**Setting the mean nearest-neighbour distance of BaO (rock salt) by varying the pressure**

We ask at which pressure the mean nearest-neighbour distance of BaO (rock salt) reaches 2.7257 Å, within 0.0030 Å. We answer this with PBEsol calculations in VASP. Calculations are available only at 0, 1.5, 3 and 6 GPa.

We begin with 0 GPa, which gives 2.7445 Å. The current result is too high. It is known that pressure usually brings the atoms closer together. This points to 1.5 GPa, which yields 2.7278 Å. With this result inside the tolerance, the search stops.